MoTe2 (P6_3/mmc): finding the biaxial strain in the (11-20) plane that gives the wanted density

Goal: a density of 7.468 g/cm³ for MoTe2 (P6_3/mmc), within 0.010 g/cm³, by adjusting the biaxial strain in the (11-20) plane. Calculations: r2SCAN+rVV10, the unnamed code. The only settings available for runs are -0.75, 0, +0.75 and +1.5 %.

I started at 0 %, which gives 7.569 g/cm³. The result so far is too high. Since stretching a crystal usually lowers its density, I moved to +0.75 %, which gives 7.474 g/cm³. That is close enough to 7.468 g/cm³, so I ended the search here.